The aim is to find the biaxial strain in the (0001) plane at which the minimum direct gap of GeC (P6_3mc) reaches 3.820 eV, to within 0.050 eV. This is determined from calculations with SCAN in GPAW 26.7.0. Results can only be obtained for -2, -1, 0, +1 and +2 %.

At 0 %, the first calculation gives 3.439 eV.

The value is below the target. One run alone does not indicate the direction, so a second is made at +2 %, giving 2.795 eV.

A linear estimate from the last two runs puts the target at roughly -1.2 %. The closest setting available is -1 %, and it gives 3.719 eV.

This moved towards the target but fell short. A run further on, at -2 %, gives 3.847 eV.

The result is within the tolerance, and no further runs are needed.